The task: among 14 crystals that contain vanadium, find one with a formation energy of -0.366 eV/atom, within 0.050 eV/atom. Each candidate takes an r2SCAN calculation in the unnamed plane-wave code, run one after another. The table below lists the volume per atom of every candidate, taken from earlier calculations.

\begin{tabular}{lrr}
\hline
candidate & structure & volume per atom (Å³) \\
\hline
VAu3 & P4/mmm & 16.8 \\
ZrVC2 & P4/mmm & 11.1 \\
ZrV2N3 & I4/mmm & 10.0 \\
TiV2WO10 & Pmn2\_1 & 15.5 \\
V2WCN2 & P3m1 & 9.2 \\
NbV2B2C & P-3m1 & 10.3 \\
ZrTi2VSi4 & Pmm2 & 15.4 \\
Ta3Nb4VN8 & Cm & 10.6 \\
HfV3N4 & P4/mmm & 9.6 \\
VWC & Pmn2\_1 & 11.6 \\
VMoC2 & R3m & 12.0 \\
Ta2NbVC4 & P4/mmm & 10.7 \\
VAl3 & I4/mmm & 14.4 \\
ZrVRu & P-62m & 16.7 \\
\hline
\end{tabular}

Among crystals that contain vanadium, a larger volume per atom mostly goes with a higher formation energy, according to earlier results. This helps us choose.

First comes VMoC2: 0.158 eV/atom. Too high. We pick a crystal with a smaller volume per atom, ZrV2N3 (10.0 Å³), and get -1.330 eV/atom. Fitting a straight line to the last two points suggests a volume per atom of about 11.3 Å³. The candidate closest to that is ZrVC2 (11.1 Å³): -0.592 eV/atom. From the last two results, a linear estimate gives a volume per atom of about 11.4 Å³. We take VWC, the nearest remaining crystal at 11.6 Å³, and get -0.387 eV/atom. That matches -0.366 eV/atom closely enough, and we have found our crystal.